Among 13 crystals that contain tin, the crystal with a net spin moment per atom of 1.025 μB, within 0.050 μB, was searched for by calculating candidates individually with r2SCAN in VASP 6.6.1.

The table below gives the mean nearest-neighbour distance of every candidate as known from previous calculations.

| candidate | mean nearest-neighbour distance (Å) |
|---|---|
| MgMn6Sn6 (P6/mmm) | 2.829 |
| MnCu2Sn (Cmcm) | 2.671 |
| Sr2RuSnO6 (P4/mmm) | 2.158 |
| Nb2VSnO8 (Imm2) | 1.991 |
| InNi3Cu3Sn (Pmm2) | 2.432 |
| V4W4Si3Sn (P-43m) | 2.553 |
| MnAu2Sn (Heusler) | 2.895 |
| CuSnO3 (R32) | 2.031 |
| MnTl4SnF12 (R-3m) | 2.141 |
| Sr2RuSnO6 (Fm-3m) | 2.157 |
| Sr2CrSnO6 (Fm-3m) | 2.103 |
| MnNiRhSn (F-43m) | 2.672 |
| NiSnO3 (R-3) | 2.040 |

For crystals that contain tin, previous calculations indicate that those with a larger mean nearest-neighbour distance mostly also have a larger net spin moment per atom, and the next candidate was chosen on this basis. The first candidate, Sr2RuSnO6 (P4/mmm), gave a net spin moment per atom of 0.203 μB. The result lies below the target. The next candidate, MnNiRhSn, has a larger mean nearest-neighbour distance (2.672 Å) and gave 1.238 μB. Linear estimation from the two most recent results points to a mean nearest-neighbour distance of about 2.566 Å. Among the remaining crystals, V4W4Si3Sn, with 2.553 Å, is closest and gave 0.372 μB. Joining the last two results by a straight line gives a mean nearest-neighbour distance of approximately 2.643 Å for the target. The candidate nearest to this, MnCu2Sn (2.671 Å), returned 0.993 μB. This crystal thus satisfies the target of 1.025 μB and concludes the search.